**Biaxial strain in the (0001) plane required for a given minimum direct gap of HfSi2GeO8 (P3)**

Target: minimum direct gap of HfSi2GeO8 (P3) equal to 4.589 eV ± 0.006 eV, varying the biaxial strain in the (0001) plane. Method: PBEsol, run in VASP. The set of permitted settings is restricted to -1.6, -0.8, 0, +0.8 and +1.6 %.

Run 1: at −0.8 %, result 4.615 eV. The value is above the target. To find which way the setting must move, a second run is made at 0 %, which gives 4.589 eV. The tolerance is met, and no further runs are needed. The search took two runs.